### Which of the crystals that contain rubidium has the formation energy we are after

Which of the 9 crystals that contain rubidium has a formation energy of −2.5726 eV/atom, give or take 0.0900 eV/atom? I checked one candidate at a time with LDA calculations in VASP.

Here is the volume per atom for each candidate, taken from earlier calculations:

```
candidate,structure,volume per atom (Å³)
RbTiSeS,Pmm2,29.7
RbCd2AsSe,I-4m2,31.8
RbLuCd6,C2/m,24.8
RbMnF3,cubic perovskite,14.0
RbNa5S6,Amm2,22.7
RbMgF3,cubic perovskite,12.6
RbVMnO6,Imma,12.4
Rb2ICl,R-3m,38.3
Rb2TeCl6,Fm-3m,26.8
```

For crystals that contain rubidium, previous results suggest that the volume per atom and the formation energy mostly rise together. Candidates with a larger volume per atom should therefore have a higher formation energy, and I chose on that basis. Rb2TeCl6 came first and gave −1.4815 eV/atom. That is too high, so the next candidate needed a smaller volume per atom: RbMnF3, with 14.0 Å³. It gave −2.6329 eV/atom. That matches the target of −2.5726 eV/atom, so the search among the crystals ended here after two runs.